We look for the pressure at which the minimum direct gap of Ba3Ti2SnO9 (P4/mmm) reaches 2.05 eV, within 0.01 eV, and answer this with PBE calculations in GPAW. At present the workflow accepts just the settings 0, 4, 8 and 12 GPa.

We begin with a run at 0 GPa, which gives 1.98 eV. At the outermost setting the first run gives a value that is too low. The remaining candidates all lie on one side, and the next run, with 8 GPa, gives 2.05 eV. This lies within the tolerance, and the search closes after two runs.